Goal of this search: a volume per atom of 28.833 Å³ for Zn3HgSe4 (Cm), with a tolerance of 0.300 Å³. The setting varied is share of Se replaced by Te. Calculations use r2SCAN in VASP. Each run must use one of the listed settings. These are 0, 25, 50, 75 and 100 %.

The first run, at 25 %, gives 25.766 Å³.

The result is too low. One run says nothing about direction. So 75 % is tried. The result is 28.691 Å³. This is within the tolerance. The search ends.